### Which biaxial strain in the (001) plane brings BAs (zinc blende) to the target minimum direct gap?

Here we search for the biaxial strain in the (001) plane at which the minimum direct gap of BAs (zinc blende) equals 3.04 eV to within 0.02 eV, using PBE in CP2K. The workflow supports runs at 0, +0.75, +1.5 and +2.25 % and at no other settings.

The starting point is +2.25 %, with a result of 2.92 eV.

A first run at the outermost setting gave a value that was too low. The only way to go from there is toward the other end, so we tried +1.5 % next and got 3.04 eV.

We have our answer: +1.5 %, with a result of 3.04 eV. That took two runs.